The aim was a volume per atom of 20.30 Å³ for SiGe (zinc blende), within 0.06 Å³, by varying the pressure. Calculations used LDA in the unnamed code. Only 0, 2, 4 and 6 GPa are available as settings for the runs.

We started at 0 GPa. This gives 20.77 Å³.

It is known that pressure lowers the volume per atom. The result so far was too high, so the next setting was 4 GPa. This gave 19.90 Å³.

The linear estimate is 2.2 GPa. The nearest setting we can use is 2 GPa. It gives 20.31 Å³.

The search ends at 2 GPa, which gives 20.31 Å³. This took three runs.